## Screening crystals that contain chlorine by formation energy

Here the search runs over crystals, not settings: 16 crystals that contain chlorine, each calculated in turn with rVV10 in the unnamed code, until one has a formation energy of -1.335 eV/atom within 0.060 eV/atom.

The table below lists the mean nearest-neighbour distance of every candidate, taken from earlier calculations.

```
candidate           mean nearest-neighbour distance (Å)
PbHCl2 (P2_1/c)                                    2.01
Ga2NCl (P3m1)                                      2.25
TiPbCl6 (Pmma)                                     2.62
PbH9C3Cl (P2_1/m)                                  1.29
VSnAs2Cl2 (P2/m)                                   2.48
H2C9S2N2Cl2 (P-1)                                  1.38
ZnIn2P2Cl2 (R3m)                                   2.60
MgMnBr2Cl2 (C2/m)                                  2.60
H5SeC9ClO (P-1)                                    1.29
In2NCl (P3m1)                                      2.48
MnFeCl4 (C2/m)                                     2.51
CdNiCl4 (C2/m)                                     2.48
Sc2CCl2 (P-3m1)                                    2.45
HfPbCl6 (Pmma)                                     2.68
MnZnCl4 (C2/m)                                     2.51
As2H2C9S2Cl2 (P-1)                                 1.47
```

Among crystals that contain chlorine, a larger mean nearest-neighbour distance mostly goes with a lower formation energy, according to earlier results. This helps us choose.

1. The first candidate is MnFeCl4, with a formation energy of -1.045 eV/atom.
2. That is too high, so the next crystal should have a larger mean nearest-neighbour distance: TiPbCl6, with 2.62 Å. It gives -1.327 eV/atom.

This is the crystal we were looking for.